The aim is to find, among 11 crystals of space group R-3m, one with a mean nearest-neighbour distance of 2.415 Å, within 0.030 Å. Candidates are calculated one after the other with r2SCAN in VASP.

Known beforehand for all candidates is the mean atomic mass, given here:

| candidate | mean atomic mass (u) |
|---|---|
| Hf2CN | 95.75 |
| RbBiS2 | 89.64 |
| LiIn | 60.88 |
| YHg | 144.75 |
| Cd4SnSe5 | 96.32 |
| InAgO2 | 63.67 |
| ScCuS2 | 43.16 |
| ZrSn3S8 | 58.65 |
| NiCu4 | 62.58 |
| Ti4WC5 | 43.54 |
| Ni3Cu3Si2 | 52.86 |

Previous results on crystals of space group R-3m indicate that the mean nearest-neighbour distance is mostly larger when the mean atomic mass is higher. This trend directs the search.

Run 1: RbBiS2, with a mean nearest-neighbour distance of 2.975 Å.

This is too high, so the next candidate has a lower mean atomic mass: ScCuS2, with 43.16 u. It gives 2.236 Å.

A straight line through the last two results puts the target at a mean atomic mass of about 54.42 u. Of the remaining candidates, Ni3Cu3Si2 comes nearest (52.86 u) and gives 2.399 Å.

This crystal is the one sought, and the search stops after three runs.